The objective is to find, among 9 films that contain yttrium, a crystal whose electron affinity is 1.02 eV within 0.07 eV. Each candidate is calculated separately with PBE0@PBE in GPAW 26.7.0. The crystal structures used here had previously been relaxed with PBEsol.

Earlier calculations provide the band gap for each candidate. These values are given in the following table.

| candidate | crystal structure | film | band gap (eV) |
|---|---|---|---|
| Y3P3Se2O10(100) | – | 10 Å, Se at the surface | 3.73 |
| RbYCdAs2(010) | Cmc2_1 | 22.5 Å | 1.66 |
| YIn2N3(010) | Immm | 4.8 Å | 2.03 |
| YN(001) | – | 15 Å, Y at the surface | 1.85 |
| Y2O3(0001) | R-3c | 5.0 Å | 4.18 |
| YTaO4(010) | P2/c | 16.3 Å | 6.75 |
| Y2Si2O7(110) | C2/m | 16.1 Å | 6.74 |
| LaYO3(010) | P2_1/m | 5.6 Å | 4.60 |
| YF3(10-10) | P-3m1 | 6.8 Å | 10.12 |

The selection relies on a trend seen in earlier results for films that contain yttrium: those with a larger band gap mostly have a smaller electron affinity. The search begins with YIn2N3(010). Its electron affinity is calculated as 2.94 eV. Since the result exceeds the target, the next candidate should have a larger band gap. This is YF3(10-10) (10.12 eV), which gives 1.01 eV. The search is therefore complete, with this crystal as the result after two runs.